Using r2SCAN+D3(BJ) in VASP 6.6.1, we look for the pressure at which the density of InB5N6 (P-62m) equals 3.64 g/cm³ to within 0.03 g/cm³. Keep in mind that calculations are available only at 0, 2, 4 and 6 GPa, so the answer has to be one of these settings.

The first run, at 0 GPa, gives 3.39 g/cm³. So far the result is too low. Recall that pressure raises the density. Following that, we try 4 GPa next and obtain 3.69 g/cm³. The target lies between the results at 0 GPa and 4 GPa, so we try 2 GPa, which lies between them. It gives 3.56 g/cm³. There is no setting that works. The target of 3.64 g/cm³ falls between the results of the neighbouring settings 2 GPa and 4 GPa, and neither result is close enough. We take 4 GPa, the closer of the two, which gives 3.69 g/cm³. Connecting the two results with a straight line, the target is reached at about 3.2 GPa.

Below, the runs described above are listed in the order in which they were carried out.

```
pressure (GPa)  density (g/cm³)
0                          3.39
4                          3.69
2                          3.56
```